The work function of YCu (CsCl type) depends on the thickness of a film with (110) faces. Runs with PBEsol in Quantum ESPRESSO are used to find where it comes to 3.180 eV, within 0.005 eV. Runs can only be done at 4.8, 7.3, 9.7 and 12.1 Å. Nothing in between is available.

At 9.7 Å, the first calculation yields 3.263 eV. The value is above the target. To find the direction, a second run is made at 4.8 Å, giving 3.182 eV. This meets the tolerance, which ends the search after two runs.